Which of these 12 crystals that contain iridium has a net spin moment per atom of 0.543 μB, within 0.040 μB? To find out, we calculate the net spin moment per atom candidate by candidate, with PBEsol in GPAW.

From earlier calculations, the density of states near the Fermi level of each candidate is already known. The values are listed below.

```
candidate            DOS within 0.2 eV of the Fermi level (states/eV per atom)
TiAlCoIr (Pmmm)                                                          0.517
Co2NiPt4Ir (P4/mmm)                                                      1.557
Al3CoNiIr (P4mm)                                                         0.406
Mn3Ir3Sn2 (P4mm)                                                         0.876
Fe2Ni4PtIr (Pmm2)                                                        0.992
Al4Co2NiIr (P4/mmm)                                                      0.420
SrCaHfIrO6 (I-4)                                                         0.441
Co2AgIr (P4/mmm)                                                         1.183
Co3NiIr2 (C2/m)                                                          1.317
AlCoCuIr (F-43m)                                                         1.025
Cs2IrCl6 (Fm-3m)                                                         0.745
CoIrMo2 (P3m1)                                                           0.964
```

For crystals that contain iridium, earlier results suggest a simple trend: the density of states near the Fermi level and the net spin moment per atom tend to rise together, so a higher density of states near the Fermi level mostly means a larger net spin moment per atom. We let this trend guide the search. Our starting candidate is TiAlCoIr. Its net spin moment per atom turns out to be 0.218 μB. That lies below the target, so we look for a higher density of states near the Fermi level. The choice is Cs2IrCl6, whose density of states near the Fermi level is 0.745 states/eV per atom, and the result is 0.111 μB. With Cs2IrCl6, the value moved away from the target rather than towards it. The density of states near the Fermi level alone does not settle the question, so the search continues. We are below the target, and a crystal with a higher density of states near the Fermi level comes next: AlCoCuIr, at 1.025 states/eV per atom. Its result is 0.274 μB. From a linear estimate based on the last two runs, the target should lie at a density of states near the Fermi level near 1.487 states/eV per atom. The closest candidate left is Co2NiPt4Ir, with 1.557 states/eV per atom. Its result is 0.540 μB. That matches the target of 0.543 μB, so this is the crystal we wanted, and the search is complete after four runs.